## Selecting by minimum direct gap from a set of crystals that contain zinc

Calculations with r2SCAN+D3(BJ) in GPAW, one candidate at a time, are used to find which of 12 crystals that contain zinc has a minimum direct gap of 2.4 eV, within 0.1 eV. The crystal structures used here had been relaxed beforehand with r2SCAN. The following table gives the known mean atomic mass of each candidate.

```json
[
  {"candidate": "ZnCdHgS3", "structure": "P3m1", "mean atomic mass (u)": 79.09},
  {"candidate": "Zn3HgS4", "structure": "Pm", "mean atomic mass (u)": 65.62},
  {"candidate": "Mg3ZnO4", "structure": "P-43m", "mean atomic mass (u)": 25.29},
  {"candidate": "Mg2Zn3O5", "structure": "Imm2", "mean atomic mass (u)": 32.47},
  {"candidate": "ZnSe", "structure": "wurtzite", "mean atomic mass (u)": 72.18},
  {"candidate": "ZnInAsTe", "structure": "R3m", "mean atomic mass (u)": 95.68},
  {"candidate": "ZnAlAsS", "structure": "R3m", "mean atomic mass (u)": 49.84},
  {"candidate": "ZnCd4HgTe6", "structure": "Pm", "mean atomic mass (u)": 123.43},
  {"candidate": "Li6ZnS4", "structure": "P6_3mc", "mean atomic mass (u)": 21.39},
  {"candidate": "ZnS", "structure": "wurtzite", "mean atomic mass (u)": 48.72},
  {"candidate": "Mg3ZnSe4", "structure": "P-43m", "mean atomic mass (u)": 56.77},
  {"candidate": "CsZnAs3O6", "structure": "R3", "mean atomic mass (u)": 47.19}
]
```

Among crystals that contain zinc, a higher mean atomic mass mostly goes with a smaller minimum direct gap, according to earlier results. This helps us choose the next candidate.

We start with Li6ZnS4. The calculation gives 3.5 eV. Since the value is too high, we look for a higher mean atomic mass. ZnAlAsS, at 49.84 u, gives 1.8 eV. A straight line through the last two results puts the target at a mean atomic mass of about 39.80 u. Of the remaining crystals, Mg2Zn3O5 comes nearest (32.47 u), and it gives 2.0 eV. The result is below the target. The next candidate should have a lower mean atomic mass, so we take Mg3ZnO4 (25.29 u) and obtain 3.4 eV. After four runs, the search ends without finding the crystal. The rule we followed and the values already computed point to a mean atomic mass somewhere between 25.29 u and 32.47 u. None of the remaining candidates lies in that window. Of all the results, that of Mg2Zn3O5 came closest, at 2.0 eV.